The question was at which biaxial strain in its plane the mean nearest-neighbour distance of Sn3Se2S4 (single layer) reached 2.6328 Å, within 0.0007 Å. I answered it with calculations using PET-OMat-S in UPET. The calculations could only be run at 0, +0.5, +1 and +1.5 %.

The first run, at +1.5 %, gave 2.6422 Å. Since stretching a crystal usually moves its atoms apart and the current value was too high, the next run went to +1 %. That run gave 2.6374 Å. From a linear estimate based on the last two runs, the target lay at about +0.52 %. I used +0.5 %, the nearest setting available, and got 2.6326 Å. That matched the target of 2.6328 Å within the tolerance, so I stopped.

All runs mentioned so far are collected below in the order they were carried out.

| strain (%) | mean nearest-neighbour distance (Å) |
|---|---|
| 1.5 | 2.6422 |
| 1 | 2.6374 |
| 0.5 | 2.6326 |